This search addresses the share of Li replaced by Na at which Li2O (antifluorite) attains a maximum zone-centre vibration frequency of 647.8 cm⁻¹ (tolerance 20.0 cm⁻¹), using VASP 6.6.1 at the PBE level. Calculations were restricted to 0, 12.5, 62.5, 87.5 and 100 %.

The search is started at 87.5 %, where 372.4 cm⁻¹ is obtained. This falls short of the target, and with only one run available the direction of change is unknown. A run at 12.5 % gives 653.6 cm⁻¹. The result falls within the tolerance, and the search was terminated at this point. The setting corresponding to exactly 647.8 cm⁻¹ is estimated by interpolation at roughly 14.0 %.